**Searching among films that contain oxygen for a given electron affinity**

Among 11 films that contain oxygen, we seek one with an electron affinity of 2.45 eV (within 0.09 eV). Candidates are calculated singly, with PBEsol in GPAW, until one meets this. All structures had first been relaxed with HSE06, and the calculations were then done on them.

Each candidate's band gap, known from earlier work of this kind, is given in the table that follows.

| candidate | crystal structure | film | band gap (eV) |
|---|---|---|---|
| TaGaO4(010) | P2/c | 11.2 Å | 3.0 |
| TiO2(101) | I4_1/amd | 14.0 Å | 2.3 |
| NbAlO4(010) | P2_12_12 | 9.9 Å | 2.2 |
| HfO2(110) | P2_1/c | 10.8 Å | 3.9 |
| TeO2(100) | P4_12_12 | 9.7 Å | 2.8 |
| GaHO2(010) | Pnma | 5.9 Å | 3.0 |
| YTaO4(110) | C2/c | 4.7 Å | 4.4 |
| ScVO4(101) | I4_1/a | 13.2 Å | 2.6 |
| ZrGe2O6(11-20) | P-31m | 9.8 Å | 3.5 |
| SrTa2O6(11-20) | P-31m | 5.3 Å | 4.2 |
| HfGeO4(101) | I4_1/a | 4.4 Å | 3.4 |

Among films that contain oxygen, a larger band gap has mostly gone together with a smaller electron affinity in earlier results, and this is used to choose among the candidates.

1. For the first candidate, TiO2(101), the electron affinity comes out at 5.17 eV.
2. That is too high, so the next candidate is a crystal with a larger band gap: SrTa2O6(11-20), whose band gap is 4.2 eV. It gives 2.37 eV.

This crystal meets the requirement, and the search is complete.